Finding the biaxial strain in the (0001) plane that gives NiCu3Pt2 (P-3m1) a set volume per atom

The biaxial strain in the (0001) plane is sought at which the volume per atom of NiCu3Pt2 (P-3m1) comes to 13.624 Å³ (tolerance 0.030 Å³). Method: PBE in VASP 6.6.1. Runs can be made at -2, -1, 0, +1 and +2 % only.

The run at 0 % comes out at 13.306 Å³. So far the value is too low, and stretching a crystal usually gives it more volume. This points to +2 %, giving 13.608 Å³. The result is close enough to 13.624 Å³, so the search is complete after two runs.